For BiBr3 (P6_322), the aim is a volume per atom of 33.0 Å³, within 0.1 Å³, by adjusting the biaxial strain in the (0001) plane. Each run is calculated with PET-OMat-S+D3(BJ) in UPET 0.3.1. Calculations are available only at -4.5, -3, -1.5 and 0 %.

The initial run at 0 % yields 33.4 Å³. It is known that stretching a crystal usually gives it more volume. As the current value is too high, the next run uses -1.5 % and gives 33.0 Å³. This lies within the tolerance, and the search ends after two runs.